# Target maximum zone-centre phonon frequency without LO shift within crystals that contain nickel

The search covers 11 crystals that contain nickel. Its aim is a maximum zone-centre phonon frequency without LO shift of 214.2 cm⁻¹, within 4.0 cm⁻¹. Each step is one calculation with PET-OMat-S in UPET.

For each candidate, the mean atomic mass is known in advance:

| candidate | structure | mean atomic mass (u) |
|---|---|---|
| Fe3Ni8Pt | Pmmm | 69 |
| MnNi2Pt | Cmmm | 92 |
| Al2NiAg | C2/m | 55 |
| Al3NiCuRh | Amm2 | 51 |
| CoNiPtRu | Pmm2 | 103 |
| Sc2Ni2Br3N3 | P-6m2 | 49 |
| Nb2NiSe6 | P4_2/mnm | 80 |
| FeNi2Pt | Pmma | 92 |
| MnFeCo3Ni3 | P-4m2 | 58 |
| NiAgAu4Sn6 | P3m1 | 139 |
| Ni2W3 | Immm | 134 |

This search draws on earlier results for crystals that contain nickel. In those, the maximum zone-centre phonon frequency without LO shift was mostly lower when the mean atomic mass was higher. The next candidate is chosen accordingly.

The first candidate is Al3NiCuRh. Its maximum zone-centre phonon frequency without LO shift comes out as 336.4 cm⁻¹. The value is too high. The search moves to a higher mean atomic mass. For CoNiPtRu, with 103 u, the result is 234.9 cm⁻¹. The target is lower. Hence Ni2W3 is tried, whose mean atomic mass is higher at 134 u. Its value is 216.9 cm⁻¹. This is the crystal sought. The search stops after three runs.